### Search over biaxial strain in the (110) plane for a target band gap in KNaNbSbO6 (F-43m)

This entry tracks a search over biaxial strain in the (110) plane for KNaNbSbO6 (F-43m). The target is a band gap of 2.5 eV within 0.1 eV, and each run uses mBJ in VASP. Relaxation of the structures was done separately, with PBE, ahead of these runs. Only -1.5, 0, +1.5 and +3 % are available as settings for the runs.

Starting point +1.5 % yields 2.8 eV. The value lies above the target. Since one run cannot tell which direction helps, a second is made at +3 %, with 2.5 eV. That is within tolerance, so the search stops here.